We search 11 crystals of four elements for a bulk modulus of 127.97 GPa, within 6.00 GPa, calculating one candidate after another with rigid-ion Morse as implemented in LAMMPS. From earlier calculations, we have the following values of volume per atom for the candidates.

```
candidate	structure	volume per atom (Å³)
Zn2SiSnO6	P2_1/c	9.698
TiSi2GeO8	Pm	9.115
Mg4ZrGeO8	C2/m	11.300
Ba3Ti2SnO9	P4/mmm	13.239
SrCoGe2O6	C2/c	13.096
ZrTiGe2O8	Immm	10.536
Sr3TiSnO7	I4mm	13.790
Zn4SiSnO8	I-4	12.378
Zr2TiSiO8	I-4m2	11.639
SrSc2TiO6	R3	12.533
Ba7CaZr8O24	Pm-3m	14.680
```

Looking at earlier results for crystals of four elements, a larger volume per atom usually comes with a lower bulk modulus. The search makes use of this.

1. The search opens with Ba3Ti2SnO9, and its bulk modulus is 159.32 GPa.
2. Too high, so a larger volume per atom is called for. The next choice is Sr3TiSnO7, at 13.790 Å³, and it yields 128.59 GPa.

That makes it the crystal the search was after, and it ends after two runs.